This search runs through 13 crystals that contain zinc to find a bulk modulus of 79 GPa, allowing 4 GPa. Calculations with PBE in the unnamed code are done for one crystal at a time.

Earlier calculations give the volume per atom for every candidate. The values are as follows.

| candidate | volume per atom (Å³) |
|---|---|
| Ti2ZnGeO6 (R3) | 11.37 |
| Li4Zn4As3P (P-43m) | 17.21 |
| ZnAlTlO4 (R3m) | 12.20 |
| Mg3Zn3N4 (P2/m) | 12.42 |
| Zn3HgSe2S2 (P3m1) | 23.40 |
| ZnHgSiSe4 (I-4) | 26.92 |
| Nb2ZnCdO7 (C2) | 14.93 |
| Zn6TeSe5 (P3m1) | 24.54 |
| MgZnO2 (Pmn2_1) | 12.25 |
| Zn6Te2SeS3 (P31m) | 23.71 |
| ZrZnF6 (Fm-3m) | 16.92 |
| Mg2Zn3CdO6 (P31m) | 12.93 |
| Zn4SiGe3N8 (P1) | 12.04 |

The choice is guided by earlier results for crystals that contain zinc. In these, a larger volume per atom mostly accompanies a lower bulk modulus. Ti2ZnGeO6 is calculated first and gives a bulk modulus of 133 GPa. The result exceeds the target. The next candidate should have a larger volume per atom, and Li4Zn4As3P, at 17.21 Å³, is chosen. It yields 56 GPa. Joining the last two results by a straight line gives a volume per atom of about 15.47 Å³ for the target. Nb2ZnCdO7, whose volume per atom is 14.93 Å³, is the nearest remaining choice and gives 77 GPa. This is the crystal sought. The search ends after three runs.